For SnPbO2 (P4/nmm), the biaxial strain in the (001) plane yielding an in-plane stress of 2.12 GPa to within 0.20 GPa is sought. PBE+D3(BJ) calculations with VASP are used for this purpose. The search was confined to the discrete settings -1.6, -0.8, +0.8 and +1.6 %.

The search is started at +0.8 %, where 1.04 GPa is obtained.

Because more stretching needs more tensile stress and the current value was too low, +1.6 % was chosen for the next run, giving 2.01 GPa.

The tolerance is therefore satisfied, and the search was completed after two runs.